**Finding the biaxial strain in the (0001) plane that gives Si4Sn (R3m) a chosen density**

What biaxial strain in the (0001) plane brings the density of Si4Sn (R3m) to 3.29 g/cm³? We accept anything within 0.01 g/cm³ and find it with GFN1-xTB calculations in tblite. Keep in mind that runs are possible only at -2.4, -1.2, 0, +1.2 and +2.4 %, and at no other setting.

At 0 %, our first calculation comes out at 3.24 g/cm³. The result is too low. It helps to recall that stretching a crystal usually lowers its density. Following that, we try −2.4 %, which gives 3.34 g/cm³. From the last two runs, a linear estimate says about −1.2 %. We go to −1.2 %, as close as we can get, and the result is 3.29 g/cm³. That falls within the tolerance, so we are done.